## Tuning the maximum zone-centre phonon frequency without LO shift of CuInS2 (I-42d) by biaxial strain in the (001) plane

At which biaxial strain in the (001) plane does the maximum zone-centre phonon frequency without LO shift of CuInS2 (I-42d) come to 318.94 cm⁻¹, within 0.70 cm⁻¹? Calculations with SOGGA in VASP answer this. Runs are available only at the following settings: 0, +1, +2 and +3 %.

Starting at 0 %, the calculation gives 323.55 cm⁻¹. Since the first value, taken at one end of the available settings, was too high, the remaining candidates all lie on a single side. Next comes +1 %, and it gives 319.19 cm⁻¹. That falls within the tolerance, which completes the search in two runs.